**Finding the pressure at which Pd (fcc) has the wanted density of states near the Fermi level**

The question for Pd (fcc) is at which pressure its density of states near the Fermi level reaches 2.054 states/eV per atom, within 0.004 states/eV per atom. We answer it with PBE calculations in PySCF. Before these calculations, the structures had already been relaxed with PBEsol. We can run the calculation at 0, 2, 4, 6 and 8 GPa, but not at settings between these values.

At 0 GPa, the starting point, the result is 2.100 states/eV per atom. The first run already used the setting at the end of the range, and its value came out too high. Only settings on one side remain, so the next run used 4 GPa, which gave 2.055 states/eV per atom. That meets the target of 2.054 states/eV per atom within the tolerance, which ends the search after two runs.